**Finding a suitable Young's modulus among crystals that contain tantalum**

This page records a search among 10 crystals that contain tantalum for a Young's modulus of 326.31 GPa (tolerance 20.00 GPa). Each candidate was calculated individually with PBEsol as implemented in GPAW 26.7.0.

The formation energy of each candidate is known from earlier calculations and is listed in the table below.

```
candidate            formation energy (eV/atom)
TaPt (P4/mmm)                            -0.648
TaRuWMo (F-43m)                          -0.085
HfTa3C4 (Pmmm)                           -0.772
ZrTaN2 (P-3m1)                           -1.310
TaNbC (P-3m1)                            -0.611
TaRh3 (Cu3Au type)                       -0.614
TaAs (rock salt)                         -0.017
TaSe4 (P4/mcc)                           -0.549
TaB2 (P6/mmm)                            -0.711
Ti3Ta3SiGe2 (P-62m)                      -0.580
```

For crystals that contain tantalum, earlier results indicate that the Young's modulus is mostly lower where the formation energy is higher. The choice of candidates follows this tendency.

For ZrTaN2, the first candidate, the calculated Young's modulus is 479.63 GPa. The value lies above the target. HfTa3C4, whose formation energy is higher at -0.772 eV/atom, is therefore calculated next and gives 551.03 GPa. With HfTa3C4, the result departed from the target despite the rule of thumb. Other factors besides the formation energy evidently play a part, and the search goes on. The next candidate is TaRuWMo, selected for its higher formation energy of -0.085 eV/atom, since the previous value was too high. Its result is 320.42 GPa. This is the crystal that was looked for, and the search concludes after three runs.